PBEsol calculations in CP2K locate the share of Zr replaced by Ti that gives Zr (fcc) a lattice parameter a of 4.110 Å, within 0.020 Å. We can run calculations only at 0, 25, 75 and 100 %.

A first calculation at 100 % returns 4.058 Å. The first run takes the outermost setting and undershoots the target. With settings available on one side only, 75 % comes next and produces 4.170 Å. The available settings do not include one that hits the target. Settings 75 % and 100 % are adjacent and their results enclose 4.110 Å, but both miss the tolerance. Setting 100 % gives the closer value, 4.058 Å. A straight line through the two results crosses the target at about 88 %.